### Which of the crystals of space group P4/mmm that contain palladium has the wanted bulk modulus?

The goal here is to find, among 11 crystals of space group P4/mmm that contain palladium, a crystal with a bulk modulus of 62.84 GPa, within 4.00 GPa. Each candidate is calculated separately with HSE06 in the unnamed plane-wave code. From earlier calculations, the candidates have the following values of volume per atom.

| candidate | volume per atom (Å³) |
|---|---|
| In4CuPd | 21.55 |
| La2CuPd | 24.91 |
| CuPd2Sn | 15.54 |
| InAuPd2 | 16.64 |
| NiPd2Sn | 14.89 |
| In4NiPd | 20.66 |
| Pd4SiGe | 15.82 |
| GaPd5P | 14.69 |
| Y3Zn2Pd | 22.55 |
| In4AuPd | 22.73 |
| In4CoPd | 20.55 |

In earlier results for crystals of space group P4/mmm that contain palladium, the volume per atom and the bulk modulus mostly move in opposite directions, so a larger volume per atom points to a lower bulk modulus. This guides the choice.

1. First, we calculate In4CoPd. The result is 91.26 GPa.
2. Too high. The next choice is In4AuPd, with a larger volume per atom of 22.73 Å³, and it yields 78.60 GPa.
3. That is too high. Moving to a larger volume per atom, we take La2CuPd, whose volume per atom is 24.91 Å³. Its result is 60.20 GPa.

Since this is close enough to 62.84 GPa, we have found the crystal and stop here after three runs.